**Screening crystals that contain germanium by band gap**

Among 12 crystals that contain germanium, one with a band gap of 0.8 eV is sought. The tolerance is 0.2 eV. Candidates are calculated one after the other with PBEsol+D3 in GPAW. Before these calculations, the structures had been relaxed with PBE.

For all candidates, the mean atomic mass is known in advance. The values follow.

| candidate | structure | mean atomic mass (u) |
|---|---|---|
| Ge2Sn3C | I-4m2 | 86 |
| Li2Al2Si3GeO12 | P1 | 21 |
| Zn2GeSnN4 | Pc | 47 |
| MgZn3Si2Ge2N8 | P1 | 33 |
| Si3GeC6 | Cm | 23 |
| Ge2SiN4 | Cc | 33 |
| GePb | zinc blende | 140 |
| SiGe4SnN8 | P1 | 39 |
| Si2GeO6 | C222 | 25 |
| Ge3SnO8 | Cmmm | 39 |
| Si3Ge3N8 | Imm2 | 30 |
| SiGeO4 | P2_1/c | 27 |

Earlier results for crystals that contain germanium show a trend. Those with a higher mean atomic mass mostly have a smaller band gap. This guides the choice. The rule applies only to crystals that contain germanium.

Si2GeO6 is calculated first. Its band gap is 4.4 eV. This lies above the target. The search moves to a higher mean atomic mass. The candidate is GePb (140 u), and it gives 0.0 eV. Too low. The next pick is Ge2Sn3C, whose mean atomic mass is lower, at 86 u. The result is 0.0 eV. The result is below the target. So a crystal with a lower mean atomic mass comes next: SiGe4SnN8, at 39 u. It yields 1.3 eV. The last two results suggest, on a straight line, a mean atomic mass of about 57 u. The nearest candidate still open is Zn2GeSnN4 (47 u). Its result is 0.6 eV. The match is found. The search ends here, after five runs.